## Control of density in ZrTiO4 (C2/m) by biaxial strain in the (010) plane

Calculations with PBEsol in the unnamed code are used to find the biaxial strain in the (010) plane that brings the density of ZrTiO4 (C2/m) to 4.210 g/cm³ within 0.006 g/cm³. Only the following settings can be evaluated: -0.75, 0, +0.75 and +1.5 %.

An initial run is made at 0 % and gives 4.249 g/cm³. With the result too high, the next setting is chosen on the side indicated by physics: stretching a crystal usually lowers its density. The run at +1.5 % returns 4.173 g/cm³. Using a linear estimate from the last two runs, the target lies at about +0.77 %. The nearest available setting, +0.75 %, gives 4.210 g/cm³. The result agrees with the target of 4.210 g/cm³ within the tolerance, so no further runs are needed.